Which of 13 crystals of three elements has a band gap of 5.8 eV, to within 0.2 eV? The band gap is obtained candidate by candidate from TASK calculations in GPAW. The geometries used here come from an earlier relaxation with LDA.

The table below lists the candidates together with their known mean atomic mass.

\begin{tabular}{lrr}
\hline
candidate & structure & mean atomic mass (u) \\
\hline
Y2CdSe4 & spinel & 86.59 \\
FeRuTe4 & P2/m & 111.22 \\
ZrSnO4 & Cmmm & 45.66 \\
Ga3PO7 & R3m & 32.01 \\
Ga3AlN4 & P-43m & 36.52 \\
Cd2TeS & P-4m2 & 96.12 \\
HgZnTe2 & R3m & 130.29 \\
MgZnTe2 & R3m & 86.22 \\
InAlN2 & P3m1 & 42.45 \\
GaAlP2 & Pmc2\_1 & 39.66 \\
LuNbO4 & P-4m2 & 55.31 \\
Hg6SeS5 & P3m1 & 120.23 \\
Mg4TeSe3 & Cm & 57.72 \\
\hline
\end{tabular}

In earlier work on crystals of three elements, crystals with a higher mean atomic mass were mostly found to have a smaller band gap. The search uses this tendency to select candidates.

1. The search begins with ZrSnO4, whose band gap comes out as 3.8 eV.
2. This is too low, so a crystal with a lower mean atomic mass is taken next: Ga3PO7, whose mean atomic mass is 32.01 u. It gives 5.7 eV.

With its result inside the tolerance, this crystal is the one sought, and no further candidates are examined.